Dependence of the band gap of ZrHfTiSiO8 (I-4m2) on biaxial strain in the (110) plane

Calculations with HSE03, performed in VASP 6.6.1, were used to establish at which biaxial strain in the (110) plane the band gap of ZrHfTiSiO8 (I-4m2) came to 5.009 eV within a tolerance of 0.010 eV. The atomic positions and cell shapes were taken from an earlier relaxation with PBE. Only the settings -1, 0, +1 and +2 % were accessible to the calculations.

The first run, at −1 %, gave 5.167 eV.

Because the opening run sat at an extreme of the range and its result exceeded the target, the search continued from the one side left open. Setting +1 % was tried next and yielded 5.010 eV.

This met the target of 5.009 eV within the tolerance, and no further runs were made.